**Crystals that contain zirconium: selection by density**

For 15 crystals that contain zirconium, the question is which one reaches a density of 9.597 g/cm³ within 0.200 g/cm³. One candidate after another is calculated with r2SCAN, using VASP 6.6.1.

Known values of the mean atomic mass for all candidates appear in the table below.

```
candidate       structure  mean atomic mass (u)
ZrPd4Si               P-6                  90.8
Zr2TiPb3O9             Pm                  66.4
ZrSnPb2O6            Pmm2                  72.0
ZrPtGe       half-Heusler                 119.6
SrZrO3               P4mm                  45.4
ZrTi2Pb3O9             Pm                  63.5
MgZr              WC type                  57.8
ZrTiPt2Si2         Pmn2_1                  97.6
ZrVN2              P4/mmm                  42.5
Ba4Zr3TiO12        P4/mmm                  53.1
Zr4TiC2N3          I4/mmm                  47.9
ZrSiO4              I-4m2                  30.6
ZrHf3O8              Amm2                  62.9
Zr2HfPb3O9           P3m1                  75.1
Ba3ZrTi2Se9          P4mm                  87.3
```

Earlier results for crystals that contain zirconium show that those with a higher mean atomic mass mostly have a higher density, and this guides the choice. As a starting point, ZrSiO4 is calculated, giving a density of 4.447 g/cm³. The value is below the target. Moving to a higher mean atomic mass, the search turns to ZrPd4Si (90.8 u), which gives 9.664 g/cm³. Since its value falls within the tolerance, this crystal is the one sought.